Which of these 13 crystals that contain vanadium has a Young's modulus of 127.65 GPa, give or take 10.00 GPa? We work through them one by one with MACE-MPA-0 runs in MACE 0.3.16.

Earlier calculations give the formation energy for all candidates, collected in this table.

\begin{tabular}{lrr}
\hline
candidate & structure & formation energy (eV/atom) \\
\hline
V2CoNiSi8 & C2/m & -0.264 \\
V4Fe7RhSi4 & P-43m & -0.502 \\
TaV4C5 & I4/mmm & -0.462 \\
TiVSi2 & Pmmm & -0.418 \\
VMoB2 & I4\_1md & -0.681 \\
Ta3Nb4VC6N2 & Cm & -0.389 \\
TiTa3VC5 & I4mm & -0.680 \\
V4AlGaB4 & Cmmm & -0.617 \\
V3Zn8Ag & P4/mmm & 0.035 \\
TaNb2VC2 & Cm & -0.521 \\
Nb2V2MoC5 & R-3m & -0.337 \\
VMn2Tl & Heusler & 0.279 \\
ZrVN2 & P-6m2 & -1.263 \\
\hline
\end{tabular}

The choice is guided by earlier results for crystals that contain vanadium, where a higher formation energy mostly came with a lower Young's modulus. Run 1 is ZrVN2, and the Young's modulus comes out as 296.04 GPa. The last result is above the target, so the search moves to a higher formation energy. VMoB2, with −0.681 eV/atom, gives 477.04 GPa. That went the wrong way for VMoB2. Formation energy clearly isn't the whole story, but the search goes on. Since the value exceeds the target, the next candidate is VMn2Tl, whose formation energy is higher at 0.279 eV/atom. Its result is 131.42 GPa. This one fits 127.65 GPa within the tolerance, so the search ends here after three runs.